Find the biaxial strain in the (001) plane that brings the in-plane stress of CoNi2IrSi4 (Pm) to 9.26 GPa within 1.00 GPa. Calculations use PBEsol in VASP. The runs are restricted to -3, -1.5, +1.5 and +3 %, and no other settings are available.

Starting at -3 %, the calculation gives -10.78 GPa.

So far the result is too low, and more stretching needs more tensile stress. This points to +1.5 %, where we obtain 4.74 GPa.

A straight line through the last two runs reaches the target at about +2.8 %. The nearest available setting is +3 %, which gives 8.87 GPa.

This falls within the tolerance, which ends the search.